Out of 11 sheets that contain sulfur, we look for a crystal whose effective electron mass comes to 0.15 mₑ, allowing 0.01 mₑ. Its effective electron mass is computed candidate by candidate with optB88-vdW in CP2K 2026.2.

Before the search begins, it helps to recall the minimum direct gap of each candidate, which earlier calculations have already provided. These values are given in the following table.

| candidate | form | minimum direct gap (eV) |
|---|---|---|
| Hf2SnS6 | single layer | 1.6 |
| SnSeS | single layer | 1.3 |
| GeSb2Te2S2 | single layer | 0.5 |
| Sb2S3 | 2 layers | 0.5 |
| HfSeS | 3 layers | 0.8 |
| Ge5Sn3Se5S3 | single layer | 1.3 |
| WMoS4 | single layer | 1.7 |
| Al2SeS | 2 layers | 2.6 |
| Ge5Pb3Se5S3 | single layer | 1.1 |
| Hf3Se5S | single layer | 1.6 |
| HfPtSe2S2 | single layer | 1.0 |

For sheets that contain sulfur, earlier results suggest that the minimum direct gap and the effective electron mass tend to rise together: a larger minimum direct gap mostly comes with a larger effective electron mass. This guides the choice of candidates. The search begins with Al2SeS, which yields 0.51 mₑ. Being above the target, the result points toward a smaller minimum direct gap, so we calculate HfSeS (0.8 eV) and find 0.34 mₑ. Since the value lies above the target, we turn to a crystal with a smaller minimum direct gap, namely GeSb2Te2S2 with 0.5 eV, and obtain 0.15 mₑ. With that, the search is over, since this crystal matches the target within the tolerance after three runs.